The aim here is to find the share of In replaced by Al at which InSe (R3m) has a mean nearest-neighbour distance of 2.5296 Å, give or take 0.0200 Å. Each run uses LDA in SIESTA 5.4.2. Runs can be done only at 0, 25, 50, 75 and 100 %, and at no other settings.

We start at 100 %, which gives 2.4505 Å. Run one used an extreme setting, and its value was too low. That leaves settings on one side only, and 50 % comes next, giving 2.4781 Å. Since the last step helped but fell short, we continue to 0 %. The result is 2.6478 Å. A straight line through the last two runs reaches the target at about 35 %. The nearest available setting is 25 %, which gives 2.5633 Å. No setting hits the target. 25 % and 50 % are neighbouring settings whose results bracket 2.5296 Å, but neither is within tolerance. The closer one is 25 %, at 2.5633 Å, and a straight line between the two results crosses 2.5296 Å at about 35 %.